Finding the biaxial strain in the (0001) plane that gives Al4Se3S (P3m1) a chosen volume per atom

For Al4Se3S (P3m1), the volume per atom should reach 23.688 Å³, within 0.030 Å³. The task is to find the biaxial strain in the (0001) plane at which this happens. Each run is a PBE+D3(BJ) calculation in VASP 6.6.1. We were limited to runs at -1.5, -1, -0.5 and 0 %.

The first run, at -0.5 %, gives 23.511 Å³. So far the result is too low. Since stretching a crystal usually gives it more volume, the next setting should be 0 %. The run with 0 % gives 23.686 Å³. This is within the tolerance. The search is complete.